Among 10 crystals that contain niobium, one is wanted with a formation energy of −2.56 eV/atom, give or take 0.05 eV/atom. The formation energy comes from r2SCAN calculations in the unnamed plane-wave code, run for one candidate at a time. The mean nearest-neighbour distance of each candidate comes from earlier calculations and is collected in the following table.

| candidate | structure | mean nearest-neighbour distance (Å) |
|---|---|---|
| ZrTi2NbSi8 | Cm | 2.51 |
| Sr2NbBiO6 | Amm2 | 2.03 |
| NbAlCoRh | P4mm | 2.54 |
| TaNb5N6 | P-62m | 2.22 |
| TiTaNbCN2 | P1 | 2.09 |
| TiNbAl2 | I-4m2 | 2.74 |
| Nb2Mo3 | C2/m | 2.75 |
| NbP | I4_1md | 2.54 |
| TaNbAg2 | P4/mmm | 2.79 |
| TaNb2W | F-43m | 2.82 |

In earlier results for crystals that contain niobium, the ones with a larger mean nearest-neighbour distance mostly had a higher formation energy as well. This serves as a guide for the search.

First up is TiNbAl2, with a result of −0.38 eV/atom. That is above the target. Next comes TiTaNbCN2, with a smaller mean nearest-neighbour distance of 2.09 Å, and it gives −1.04 eV/atom. That is too high, so the next candidate has a smaller mean nearest-neighbour distance: Sr2NbBiO6, with 2.03 Å. It gives −2.57 eV/atom. So this is the crystal in question, and the search stops after three runs.